## Target density of Ge2N2O (Cmc2_1): search over the share of Ge replaced by Ti

The aim is to find the share of Ge replaced by Ti at which the density of Ge2N2O (Cmc2_1) reaches 3.5 g/cm³ within 0.1 g/cm³. Each run uses PBEsol in the unnamed code. Only the settings 0, 25, 50, 75 and 100 % are available for calculation.

Starting at 75 %, the result is 3.2 g/cm³.

This value is too low. One run does not show which way to move, so a second run is made at 25 %. It gives 4.0 g/cm³.

A linear estimate from the last two runs places the target near 56 %. The run at 50 %, the nearest available setting, gives 3.5 g/cm³.

The deviation from 3.5 g/cm³ is within the tolerance. In total, the search took three runs.

The table below lists all runs described above in the order in which they were made.

```
share replaced (%),density (g/cm³)
75,3.2
25,4.0
50,3.5
```